The biaxial strain in the (0001) plane at which the minimum direct gap of Na2TaNbO6 (R3) reaches 4.13 eV, within 0.01 eV, is sought by calculations with PBE in VASP. Calculations are available for -2, -1, 0, +1 and +2 % only.

A first run at 0 % gives 4.27 eV. The value exceeds the target, but the direction of change cannot be told from a single run. A further run at +1 % gives 4.21 eV. The target is estimated at about +2.3 % by a straight line through the last two points. A run at +2 %, the nearest available setting, gives 4.13 eV. With this, the tolerance is satisfied. In total, three runs were made.